We seek the share of Zn replaced by Mg at which ZnCdO2 (Cm) attains a band gap of 0.20 eV, within 0.05 eV, using PBEsol calculations in GPAW 26.7.0. Calculations are, however, available only at 0, 25, 50, 75 and 100 %, so the answer must be drawn from these settings alone.

We begin at 75 %, which gives 0.71 eV. To learn how the value responds, a second calculation is carried out at 50 %, the first having come out too high. It yields 0.47 eV.

Drawing a straight line through the two most recent results, one expects the target at roughly 22 %. At 25 %, the nearest available setting, the value is 0.20 eV. This falls within the tolerance, and the search concludes after three runs.